This workflow looks for the share of Mo replaced by W that brings the volume per atom of TiMoSe4 (P-6m2) to 20.407 Å³, with a tolerance of 0.005 Å³. The calculations use PBE+D3(BJ) in the unnamed plane-wave code. Runs are available only at the following settings: 0, 33.3, 66.7 and 100 %.

A first run is made at 33.3 %. It gives 20.355 Å³. The value is too low. Since one run alone does not tell which direction raises it, a second run follows at 0 %, giving 20.312 Å³. A straight line through the last two runs reaches the target at about 74 %. The nearest available setting is 66.7 %, which gives 20.387 Å³. The last two results define a straight line that reaches the target at about 84 %. Since the closest setting available is 100 %, the next run uses it and gives 20.407 Å³. That is close enough to the target of 20.407 Å³, and the search stops after four runs.